I searched for the strain along [001] under uniaxial stress at which the calculated transverse strain of KNaFeF4 (I4mm) equals -0.341 % within 0.060 %. All runs used SevenNet-l3i5+D3(BJ) in SevenNet 0.13.0. Only a fixed set of settings could be run, namely -2, -1, +1 and +2 %.

A first run at -1 % resulted in 0.303 %. It is known that a crystal that is stretched in one direction usually shrinks across it. Because the current value was too high, this pointed to +1 % as the next setting, and the run there gave -0.314 %. This falls within the tolerance, and the search was complete.